This section searches 10 crystals of space group Pm for a mean nearest-neighbour distance of 2.774 Å, with a tolerance of 0.010 Å. The mean nearest-neighbour distance is calculated for each candidate in turn, with vdW-DF-cx in SIESTA.

The mean atomic mass of each candidate is already known and is listed below:

```
candidate    mean atomic mass (u)
TaNb3Si3Ge                   77.1
Na10In2Se7S                  52.2
CoAgPdSn                     98.0
Ti2I3Cl3                     72.8
Ti2CoPtSi4                   57.8
TaMoTe4                     131.2
CuAgPdSn                     99.1
W3MoTe8                     139.0
CoPd2PtSi4                   72.4
Nb2W2TeSeS6                  79.4
```

In earlier results for crystals of space group Pm, mean atomic mass and mean nearest-neighbour distance have mostly risen together, a higher mean atomic mass going with a larger mean nearest-neighbour distance. This helps decide which candidate to try.

For the first candidate, Ti2CoPtSi4, the result is 2.427 Å. Since the value is too low, the search turns to a higher mean atomic mass, choosing TaMoTe4 (131.2 u). It gives 2.759 Å. By a linear estimate from the last two results, the target lies near a mean atomic mass of 134.5 u. The closest remaining candidate is W3MoTe8 (139.0 u), which gives 2.768 Å. This crystal is the one that was looked for, so the search ends after three runs.